# Biaxial strain in its plane as a control on the minimum direct gap of BiSbTe2Se (single layer)

I sought the biaxial strain in its plane at which the minimum direct gap of BiSbTe2Se (single layer) comes to 1.394 eV with a tolerance of 0.010 eV, running r2SCAN+D3(BJ) calculations in VASP 6.6.1 at several settings. The available data are limited to the settings -3, -1.5, 0, +1.5 and +3 %.

At -1.5 %, the starting point, the result is 1.317 eV. The result falls short of the target. To learn which way to proceed, I ran a second calculation at +1.5 %, with the result 1.189 eV. From the last two runs, a linear estimate puts the target at roughly -3.3 %. At -3 %, the nearest available setting, the result is 1.399 eV. That is close enough to 1.394 eV, and the search is complete.